At which biaxial strain in the (111) plane does InAgAuPd (F-43m) have a Fermi velocity of 11.844 ×10⁵ m/s, within 0.010 ×10⁵ m/s? To find out, we run LDA calculations in VASP 6.6.1 at several settings. Here the available settings are -1.5, -0.75, 0, +0.75 and +1.5 %, and results exist for no others.

The search opens with a run at +0.75 %, which gives 11.646 ×10⁵ m/s. The value is below the target, but one run alone does not show the direction, so we try +1.5 % next and obtain 11.569 ×10⁵ m/s. Drawing a straight line through the last two results, we expect the target near -1.18 %. We therefore run at -1.5 %, the closest available setting, and obtain 11.842 ×10⁵ m/s. Since this lies within the tolerance of the target value, we stop here, having made three runs in total.